The question is which of 14 crystals of space group P-4m2 has a minimum direct gap of 1.026 eV, within 0.100 eV. The minimum direct gap is calculated for one candidate at a time with LDA in Quantum ESPRESSO 7.5.

The candidates and their volumes per atom, as obtained in earlier calculations, are as follows:

```
candidate,volume per atom (Å³)
ZnPbSe2,28.5
TaAlO4,9.5
YTaO4,10.9
Al2AsP,21.2
ZnCd2HgTe4,31.6
ScTaO4,10.1
Al2BiSb,29.7
TiSiC2,11.3
GaBP2,15.1
GaAlN2,10.7
NbAlO4,9.4
MgZnO2,11.4
GaInP2,22.0
ZrGeO4,10.3
```

The choice of candidates is guided by earlier results for crystals of space group P-4m2, in which a larger volume per atom has mostly gone together with a smaller minimum direct gap.

Al2AsP was calculated first and gives a minimum direct gap of 1.307 eV. That is too high, so the next candidate should have a volume per atom that is larger: GaInP2, with 22.0 Å³. It gives 0.927 eV. The calculation for GaInP2 gives 0.927 eV, which satisfies the target, and the search ends after two runs.